**What pressure gives ScTaO4 (Pc) the electronic permittivity we want?**

At which pressure does the electronic permittivity of ScTaO4 (Pc) reach 5.647, give or take 0.005? Calculations with PBEsol in VASP can answer that. Only 0, 3, 6 and 12 GPa are available as settings for the runs.

A first calculation at 12 GPa yields 5.720. The opening run sat at one end of the range of settings, and its value was too high. With only one direction left to explore, we move to 6 GPa, which produces 5.672. A linear estimate from the last two runs points to about 2.9 GPa. The nearest setting we can use is 3 GPa, and it gives 5.649. That is close enough, and the search ends.

Here is the full list of runs, set out in the order in which they were made.

| pressure (GPa) | electronic relative permittivity |
|---|---|
| 12 | 5.720 |
| 6 | 5.672 |
| 3 | 5.649 |